Which biaxial strain in the (001) plane gives GeO2 (rutile) a band gap of 1.14 eV, within 0.01 eV? This is determined with PBE in the unnamed code. Calculations can be run at 0, +0.8, +1.6 and +2.4 % only.

At 0 % the result is 1.23 eV. Because the first run, at the end of the range, already came out too high, the search moves to the remaining side and continues with +0.8 %: 1.18 eV.

The last two runs, joined by a straight line, put the target at about +1.44 %. The run at +1.6 %, nearest available, gives 1.14 eV. The result is within the tolerance, and the search stops.